The question was at which pressure the lattice parameter a of TiRu (CsCl type) came to 3.0668 Å, within 0.0010 Å. This was answered by PBE calculations in CP2K. We could run the calculations at 0, 2, 4 and 6 GPa, and at no other settings.

The series began at 0 GPa, with a result of 3.0861 Å.

The value so far was too high. Since pressure usually shortens the lattice parameters, the next run used 2 GPa, on the side this pointed to, and gave 3.0765 Å.

A linear estimate placed the target at about 4.0 GPa. The run was made at 4 GPa instead, as the nearest possible setting, and gave 3.0674 Å.

The result lay within the tolerance, so the search stopped there.